The aim here is to find the share of S replaced by Se at which ZnCd4S5 (Cm) attains a lattice parameter c of 10.0377 Å, to within 0.0200 Å. The answer comes from calculations with PET-OMAD-S, run in UPET. Within this study, a crystal can be computed at 0, 20, 60, 80 and 100 % only.

The search begins at 100 %, where the result is 10.3885 Å. With the extreme setting of the first run giving too high a result, every remaining candidate lay on a single side of it. Of these, 60 % was tried next, and the calculation returned 10.2259 Å. The two latest results, joined by a straight line, suggest about 14 %. At 20 %, the closest available value, the calculation gives 10.0433 Å. That is close enough to the target of 10.0377 Å, so the search stops after three runs.